Which of 13 crystals of four elements attains a net spin moment per atom of 0.78 μB, within a tolerance of 0.06 μB? Candidates are calculated in turn, at the r2SCAN level in VASP. Structural relaxation had been carried out in advance with PBEsol. From earlier work, the density of states near the Fermi level is available for each of the candidates, and is collected in the following table.

```json
[
  {"candidate": "LaFe2BiO6 (P4/mmm)", "DOS within 0.2 eV of the Fermi level (states/eV per atom)": 0.354},
  {"candidate": "MnFeNiPd (Pmm2)", "DOS within 0.2 eV of the Fermi level (states/eV per atom)": 0.581},
  {"candidate": "MnCrAsP (P3m1)", "DOS within 0.2 eV of the Fermi level (states/eV per atom)": 0.488},
  {"candidate": "VMnAl2B2 (Amm2)", "DOS within 0.2 eV of the Fermi level (states/eV per atom)": 0.277},
  {"candidate": "CrCuTeSe (P3m1)", "DOS within 0.2 eV of the Fermi level (states/eV per atom)": 0.204},
  {"candidate": "BaMnSbF (P4/nmm)", "DOS within 0.2 eV of the Fermi level (states/eV per atom)": 0.426},
  {"candidate": "TiFeSb2O6 (Pmm2)", "DOS within 0.2 eV of the Fermi level (states/eV per atom)": 0.121},
  {"candidate": "Mn2FeNi4Pt (Pmm2)", "DOS within 0.2 eV of the Fermi level (states/eV per atom)": 0.590},
  {"candidate": "Fe2Ni3PdPt2 (Pmm2)", "DOS within 0.2 eV of the Fermi level (states/eV per atom)": 0.584},
  {"candidate": "Ba2CuWO6 (Fm-3m)", "DOS within 0.2 eV of the Fermi level (states/eV per atom)": 0.209},
  {"candidate": "Ba2TiMnSe6 (P-3m1)", "DOS within 0.2 eV of the Fermi level (states/eV per atom)": 0.273},
  {"candidate": "LaRu2BiO6 (R32)", "DOS within 0.2 eV of the Fermi level (states/eV per atom)": 0.430},
  {"candidate": "NaVCuN2 (P-4m2)", "DOS within 0.2 eV of the Fermi level (states/eV per atom)": 0.229}
]
```

Among crystals of four elements, a higher density of states near the Fermi level has generally gone together with a larger net spin moment per atom in earlier results. The search makes use of this.

1. The calculation for MnFeNiPd, the first candidate, yields 1.97 μB.
2. The value lies above the target, and Ba2TiMnSe6, whose density of states near the Fermi level of 0.273 states/eV per atom is lower, is tried next. The result is 0.29 μB.
3. The two most recent results, taken as lying on a straight line, indicate a density of states near the Fermi level of approximately 0.363 states/eV per atom. LaFe2BiO6, with 0.354 states/eV per atom, is closest to this and yields 0.75 μB.

The result agrees with the target of 0.78 μB to within the tolerance, so this crystal is the one required.